To find the pressure at which the lattice parameter c of Zn4CdTe5 (I-4m2) comes to 30.1098 Å (within 0.0400 Å), I did a series of bond-order calculations with LAMMPS. The setup allows runs at 0, 2, 4 and 6 GPa, but not at any other setting.

Starting at 6 GPa, the calculation gave 29.5552 Å. With the current value too low, and given that pressure usually shortens the lattice parameters, the sensible next step was 2 GPa. It produced 30.1098 Å. That was close enough, so the search ended after two runs.